# Finding the biaxial strain in the (0001) plane that gives InSe (P6_3/mmc) a target density

Which biaxial strain in the (0001) plane gives InSe (P6_3/mmc) a density of 5.63 g/cm³, within 0.02 g/cm³? We address this with PBE+D3 calculations in CP2K. Calculations are available only at -4.5, -3, -1.5 and 0 %.

At 0 %, the first calculation yields 5.31 g/cm³.

The current result is too low. It is known that stretching a crystal usually lowers its density. This points to −3 %, which yields 5.53 g/cm³.

A linear estimate places the target near −4.4 %. The closest available setting is −4.5 %. The run gives 5.64 g/cm³.

It matches 5.63 g/cm³ within the tolerance. The search ends after three runs.